Our task is to find a crystal. It should have a transverse speed of sound of 2.854 km/s, within 0.100 km/s. The candidates are 10 crystals that contain aluminium, and we calculate them one by one with PET-MAD-S 1.6 in UPET 0.3.1.

For each candidate, the volume per atom has been calculated before. These values are collected below.

```
candidate	structure	volume per atom (Å³)
AlIr2W	P4/mmm	14.243
Sc4AlN5	I4/m	10.728
AlCuRu2	Heusler	12.986
Th3AlGa2Rh3	Amm2	20.402
Al2SbAs	R3m	26.169
AlGa2Cd3Sb3Te3	Cm	32.031
AlGa3Bi2As2	P3m1	27.316
ScAl4GaN6	Cm	11.192
Mg10AlTl	C2	22.095
AlIrMo6	Pm-3	15.215
```

Here is a useful pattern from earlier results. Among crystals that contain aluminium, the transverse speed of sound is mostly lower when the volume per atom is larger. This guides the search.

The search starts at Mg10AlTl. There the transverse speed of sound is 2.541 km/s. The target is higher than this. We move to a crystal with a smaller volume per atom. That is Th3AlGa2Rh3, at 20.402 Å³. The result is 1.919 km/s. Here the rule of thumb fails. Th3AlGa2Rh3 moved us away from the target. The volume per atom does not explain everything. We continue. We need a higher result, so we take AlIr2W, with a smaller volume per atom of 14.243 Å³. The calculation gives 2.934 km/s. So this crystal matches the target of 2.854 km/s. We can stop the search now.